The task is to find, among 10 crystals of four elements, one with a band gap of 2.232 eV, to within 0.090 eV. Each candidate needs its own LDA calculation in GPAW with local orbitals. Before these calculations, another method, PBEsol, relaxed the structures. The table gives the mean atomic mass, already known, for every candidate.

| candidate | structure | mean atomic mass (u) |
|---|---|---|
| CdSn2Pb3Te6 | Cmmm | 145 |
| FeGe2Te2Se | P3m1 | 89 |
| Ge2PbTe2Se | P3m1 | 114 |
| ScAlIn2O6 | R3 | 40 |
| Al3Ga2InAs6 | Pm | 65 |
| Cd2SiGeO6 | R3 | 42 |
| SiGeSn2O8 | Cmm2 | 39 |
| MgGaInTe4 | I-4 | 103 |
| AlGaAsP | P3m1 | 51 |
| Si2GeSnO8 | P-1 | 31 |

For crystals of four elements, previous calculations show that mean atomic mass and band gap mostly move in opposite directions. A higher mean atomic mass thus points to a smaller band gap, and we choose accordingly.

1. You start with Al3Ga2InAs6, which gives 0.767 eV.
2. To raise the value, you take Si2GeSnO8, with a lower mean atomic mass (31 u), and obtain 2.219 eV.

The value is close enough to 2.232 eV, so this crystal is the answer.